Tuning the lattice parameter a of TiGeO4 (F-43m) by pressure

The aim was to find the pressure at which TiGeO4 (F-43m) attained a lattice parameter a of 8.12 Å within 0.01 Å. Calculations were performed with PBEsol in GPAW 26.7.0. Only the settings 0, 1.5, 3, 4.5 and 6 GPa were available for the calculations.

At 0 GPa, the initial run resulted in 8.20 Å. The result was too high, so the next setting was taken on the side indicated by the relation that pressure usually shortens the lattice parameters. 1.5 GPa was then calculated, giving 8.16 Å. A straight line through the last two runs reached the target at about 3.0 GPa. The nearest available setting, 3 GPa, gave 8.13 Å. With this value within the tolerance, the search ended.